Our task is to locate the thickness of a film with (100) faces that brings the minimum direct gap of NbVO5 (Pmn2_1) to 2.238 eV, within 0.030 eV, by means of PBE calculations in SIESTA. The search is restricted to the settings at which runs can be performed, namely 3.7, 5.6, 7.4 and 9.3 Å.

At 3.7 Å, the initial run gives 2.415 eV.

The first run was made at the extreme setting, and the value obtained is too high. Only settings on one side remain, so 5.6 Å is taken next. It gives 2.247 eV.

This lies within the tolerance of the target, and the search ends here after two runs.